In this exercise, the surface energy of 10 films that contain indium is calculated one at a time with PBE in the unnamed plane-wave code until one comes within 0.02 J/m² of 1.08 J/m². Before starting, look at the mean nearest-neighbour distance of the candidates, which earlier calculations provide:

| candidate | crystal structure | film | mean nearest-neighbour distance (Å) |
|---|---|---|---|
| Sr4In2PN(010) | Amm2 | 9.8 Å | 2.762 |
| In2BSb2P(11-20) | P3m1 | 8.4 Å | 2.426 |
| In2Au(110) | antifluorite | 4.7 Å | 2.885 |
| YScAlInN4(010) | Cm | 8.8 Å | 1.996 |
| AlInBiAs(11-20) | R3m | 20.1 Å | 2.598 |
| ScInCdO4(11-20) | R3m | 3.5 Å | 2.061 |
| Ga2In3As2P3(010) | Cm | 8.3 Å | 2.453 |
| In4SbAs3(11-20) | P3m1 | 4.4 Å | 2.648 |
| AlGaIn2P4(010) | Cm | 6.1 Å | 2.415 |
| Ga2InAs3(010) | Imm2 | 18.7 Å | 2.508 |

To pick the next candidate, we use a trend seen in earlier results for films that contain indium: a larger mean nearest-neighbour distance mostly comes with a lower surface energy.

We start with In2BSb2P(11-20). Its surface energy comes out as 0.26 J/m².

Since the result is too low, we pick a crystal with a smaller mean nearest-neighbour distance, namely YScAlInN4(010) (1.996 Å), and get 1.07 J/m².

This crystal matches the target of 1.08 J/m² within the tolerance, so it is the one we were looking for.